This section traces a search for the strain along [100] under uniaxial stress at which the mean nearest-neighbour distance of BiO2 (C2/c) equals 2.0847 Å, within 0.0005 Å, based on HSE06 calculations performed in the unnamed plane-wave code. Calculations are available only at the following settings: -2.4, -1.6, -0.8 and 0 %.

Starting at −1.6 %, the result is 2.0890 Å.

The current value is too high, and the physics offers a clear guide here: stretching a crystal usually moves its atoms apart. Following this, the search turns to −2.4 %, where the value is 2.0849 Å.

With the result now inside the tolerance, the search ends. It required two runs in all.